For Ti2MoN3 (Immm), the pressure is sought at which the density equals 7.010 g/cm³ within a tolerance of 0.010 g/cm³. The density is calculated with LDA using SIESTA 5.4.2. Calculations are available only at 0, 3, 6 and 12 GPa.

The search begins at 12 GPa, where the result is 7.151 g/cm³. Because pressure raises the density, a value that is too high points to 3 GPa as the next setting. This run gives 6.979 g/cm³. On a linear estimate from the last two points, the target would be met at about 4.6 GPa. A run at 6 GPa, the nearest setting available, gives 7.037 g/cm³. The results for 3 GPa and 6 GPa, two neighbouring settings, enclose the target of 7.010 g/cm³, and no setting between them is available. Neither result is within the tolerance. The closer one is 6 GPa, with 7.037 g/cm³, and a straight-line estimate reaches the target at about 4.6 GPa.